The question addressed here is what strain along [11-20] under uniaxial stress gives NbWTe2S2 (P3m1) a density of 7.124 g/cm³, to within 0.006 g/cm³. Each step is a calculation with rVV10, carried out in the unnamed code. The available settings are limited to -3, -2, -1 and 0 %.

The search begins at 0 %, which yields 7.084 g/cm³. The current value is too low, and stretching a crystal usually lowers its density. The search therefore continued with −1 %, which produced 7.127 g/cm³. This meets the target within the tolerance, and the search finished after two runs.